Among 11 crystals of space group P2/m, the one sought has a bulk modulus of 94 GPa, allowing 5 GPa. Its bulk modulus is obtained candidate by candidate with PET-OMAD-S in UPET 0.3.1.

Each candidate's mean nearest-neighbour distance, taken from earlier calculations, is shown in the following table.

<table>
<tr><th>candidate</th><th>mean nearest-neighbour distance (Å)</th></tr>
<tr><td>Si5Sn</td><td>2.390</td></tr>
<tr><td>NaScZn4N4</td><td>2.064</td></tr>
<tr><td>AlNiCu2</td><td>2.472</td></tr>
<tr><td>ZrHf2In3C6</td><td>2.311</td></tr>
<tr><td>YSc5N6</td><td>2.237</td></tr>
<tr><td>SnPbPCl</td><td>2.867</td></tr>
<tr><td>Y6ScAlN8</td><td>2.337</td></tr>
<tr><td>SrCaBrN</td><td>2.652</td></tr>
<tr><td>TiTaAl8</td><td>2.789</td></tr>
<tr><td>PtSnTe4</td><td>2.787</td></tr>
<tr><td>Au3PtSn4</td><td>2.757</td></tr>
</table>

For crystals of space group P2/m, earlier results show that the bulk modulus is mostly lower where the mean nearest-neighbour distance is larger. This rule guides which candidate comes next.

Starting with YSc5N6 gives 194 GPa. Since the result exceeds the target, Au3PtSn4 follows, its mean nearest-neighbour distance being larger at 2.757 Å. The result is 96 GPa. This crystal matches the target of 94 GPa and is the one that was looked for. The search ends after two runs.